# Screening films with (11-20) faces for a target surface energy

We screen 13 films with (11-20) faces for a surface energy of 1.2 J/m², within 0.1 J/m², calculating one candidate after another with MACE-MPA-0+D3(BJ) in MACE.

Each candidate's mean nearest-neighbour distance, as obtained in earlier calculations, is given in the table.

| candidate | crystal structure | film | mean nearest-neighbour distance (Å) |
|---|---|---|---|
| LaGaO3(11-20) | R-3c | 11.1 Å | 2.04 |
| Li2NbSbO6(11-20) | R-3 | 10.3 Å | 1.94 |
| AsP(11-20) | R3m | 5.4 Å | 2.29 |
| Al4GaSb5(11-20) | R3m | 4.3 Å | 2.64 |
| InN(11-20) | wurtzite | 5.4 Å | 2.12 |
| Al2TeC(11-20) | R3m | 5.4 Å | 2.09 |
| K2BrCl(11-20) | R-3m | 6.8 Å | 3.15 |
| LiNbO2(11-20) | P6_3/mmc | 4.3 Å | 1.98 |
| MgCdTe2(11-20) | P3m1 | 7.0 Å | 2.77 |
| ScAlMgO4(11-20) | R3m | 4.9 Å | 1.90 |
| Li2TaSbO6(11-20) | R-3 | 7.8 Å | 1.92 |
| Al2SbP(11-20) | P3m1 | 6.1 Å | 2.41 |
| MgZnO2(11-20) | R-3m | 9.0 Å | 2.06 |

The choice is guided by earlier results for films with (11-20) faces: where the mean nearest-neighbour distance is larger, the surface energy is mostly lower.

1. InN(11-20) comes first and gives 1.7 J/m².
2. To lower the result, Al2SbP(11-20) is chosen for its larger mean nearest-neighbour distance of 2.41 Å. It gives 0.7 J/m².
3. A straight line through the last two results puts the target at a mean nearest-neighbour distance of about 2.27 Å. Of those left, AsP(11-20) comes nearest (2.29 Å) and gives 0.8 J/m².

Of the values computed in three runs, the one for AsP(11-20) (0.8 J/m²) came closest. By those results and the search rule, the wanted crystal should have a mean nearest-neighbour distance between 2.12 Å and 2.29 Å. No untried candidate falls there, so the search ends without a result.